## Finding the biaxial strain in the (100) plane that gives GaInSbAs (Pmm2) the in-plane stress we want

We run VASP 6.6.1 with PBEsol on GaInSbAs (Pmm2) and change the biaxial strain in the (100) plane until the in-plane stress lands on −0.9 GPa, within 0.2 GPa. Here the calculations cover -1.6, -0.8, +0.8 and +1.6 % and no other settings.

The first run, at +0.8 %, gives 0.9 GPa. Right now we are too high. Here the physics helps: more stretching needs more tensile stress. That points us to −0.8 %, which gives −0.9 GPa. We are within the tolerance now, so we can stop. In total it takes two runs.